Calculations with MACE-MPA-0 in MACE are made, candidate by candidate, to find which of 12 crystals that contain tellurium reaches a longitudinal speed of sound of 3.6 km/s within 0.1 km/s.

The table below lists the volume per atom of each candidate, taken from earlier calculations.

| candidate | volume per atom (Å³) |
|---|---|
| AlGaIn6Te7S (Cm) | 32.974 |
| InTlTe2 (I4/mcm) | 35.032 |
| YScAsTe (Cm) | 25.056 |
| Sn4Te2SeS5 (Cm) | 27.110 |
| MgZn5TeSe3S2 (Pm) | 24.012 |
| GaTe (rock salt) | 25.951 |
| Sc2TeS2 (Immm) | 25.402 |
| CdPb3Te2Se2 (P2_1/m) | 31.094 |
| In4Te2SeS (Pm) | 31.342 |
| MgCdTe2 (I-42d) | 35.675 |
| MgZnCd2Hg2Te6 (C2) | 35.323 |
| Ge4TeSeS2 (C2/m) | 22.450 |

A trend is known from earlier results for crystals that contain tellurium: a larger volume per atom mostly goes with a lower longitudinal speed of sound. It is applied here to guide the choice.

The first candidate is In4Te2SeS, with a calculated longitudinal speed of sound of 2.3 km/s. With the result too low, MgZn5TeSe3S2 is calculated next, as its volume per atom of 24.012 Å³ is smaller. The value obtained is 4.2 km/s. A straight-line estimate through the last two results gives a volume per atom of about 26.327 Å³. The nearest remaining candidate, GaTe at 25.951 Å³, yields 3.6 km/s. The target of 3.6 km/s is met, so this is the crystal that was looked for.